## Target volume per atom of GaP (zinc blende): determination of the share of Ga replaced by B

At which share of Ga replaced by B does the volume per atom of GaP (zinc blende) reach 15.78 Å³, within 0.50 Å³? Calculations with PBE in VASP answer this. The choice of setting is restricted to 0, 25, 50, 75 and 100 %.

At 100 %, the first result is 11.75 Å³. Since the first run, at an extreme setting, came out too low, only the settings on one side remain. Setting 75 % follows and gives 13.81 Å³. The last two runs, joined by a straight line, reach the target at about 51 %. The run at 50 %, the nearest setting, yields 15.90 Å³. The result is within the tolerance, so the search stops here, after three runs.